## Determination of the biaxial strain in the (001) plane that gives NbCoRuMo (Pmmm) a specified density

To establish the biaxial strain in the (001) plane that gives NbCoRuMo (Pmmm) a density of 10.231 g/cm³, within 0.010 g/cm³, a series of PBEsol calculations is run in SIESTA 5.4.2. Calculations are available only at -2.4, -1.2, 0, +1.2 and +2.4 %.

Initially, a run is made at -2.4 %. It returns 10.479 g/cm³. So far the result is too high. It is known that stretching a crystal usually lowers its density. The search therefore moves to 0 %, and the result there is 10.326 g/cm³.

A linear estimate from the last two runs places the target at about +1.5 %. The run is made at +1.2 %, the nearest available setting, and gives 10.266 g/cm³. A straight line through the last two runs reaches the target at about +1.9 %. The nearest available setting lies at +2.4 %, where the result is 10.225 g/cm³. The value is thus close enough to the target of 10.231 g/cm³, and the search concludes.